For ZrPtSi2 (Pmn2_1), the biaxial strain in the (001) plane giving a mean nearest-neighbour distance of 2.549 Å within 0.003 Å is located with PBEsol calculations in the unnamed code. Computations were restricted to -1.2, 0, +1.2 and +2.4 %.

The calculation at +2.4 % comes first and gives 2.600 Å. As stretching a crystal usually moves its atoms apart and the result so far is too high, the search moves to 0 %, giving 2.572 Å. From a straight line through the last two results, the target lies at about -2.0 %. We run at -1.2 %, the nearest setting available, and obtain 2.550 Å. The result matches the target of 2.549 Å within tolerance, and no further runs are needed.